**Setting biaxial strain in the (11-20) plane to reach a chosen minimum optical phonon frequency in LiHF2 (R-3m)**

This brief records a search for the biaxial strain in the (11-20) plane that brings the minimum optical phonon frequency of LiHF2 (R-3m) to 156.64 cm⁻¹, to within 1.00 cm⁻¹, using PBEsol as implemented in Quantum ESPRESSO. The admissible settings are limited to 0, +1.5, +3 and +4.5 %.

The first run, at +1.5 %, gives 147.56 cm⁻¹. This is too low. As a single run does not show which direction to take, a second run is made at +3 %. It gives 140.13 cm⁻¹.

A straight line through the last two runs reaches the target at about -0.3 %. The nearest available setting, 0 %, gives 156.09 cm⁻¹. With this result inside the tolerance, the search stops.

The complete record of runs, in the order in which they were made, is as follows.

```
strain (%)	min. optical phonon at Γ (cm⁻¹)
1.5	147.56
3	140.13
0	156.09
```